At which strain along [100] under uniaxial stress does the uniaxial stress of Pd2Pt (I4/mmm) reach -1.8 GPa, within 0.3 GPa? Calculations with PBE in VASP 6.6.1 answer this. Only the values -2, -1, +1 and +2 % can be sampled in the calculations.

The first run, at -2 %, gives -3.9 GPa.

The value is too low at this point. We moved to -1 %, since more stretching needs more tensile stress. The new value is -1.8 GPa. This is within the tolerance of the target. The search ends here.